Sought here is the pressure that gives Cs2PbO3 (Cmc2_1) a minimum direct gap of 1.620 eV within 0.010 eV. The values come from PBEsol+D3 in SIESTA. Sampling is restricted to 0, 1, 2 and 4 GPa, with nothing in between.

First run: 0 GPa, giving 1.509 eV. Too low: that was the outcome of the first run, made at the end of the available range. With the search now confined to one side, 2 GPa is tried next and gives 1.615 eV. The target of 1.620 eV is met within the tolerance, and the search is complete after two runs.